The question here is at which share of Li replaced by Cs the Poisson's ratio of LiF (rock salt) reaches 0.3133, within 0.0020. We answer it with PBEsol calculations in Quantum ESPRESSO. You can choose from 0, 25, 75 and 100 %. Other settings cannot be run.

To begin, we calculate at 0 %. The result is 0.2095. With the first run at the end of the range already too low, every remaining candidate lies on one side. The workflow picks 25 % and obtains 0.3012. The direction is right and the step was too short. Going on to 100 %, we get 0.3180. Drawing a straight line through the last two points puts the target near 79 %. We run at 75 %, the closest setting we can use, and get 0.3131. The result falls within the tolerance, which completes the search.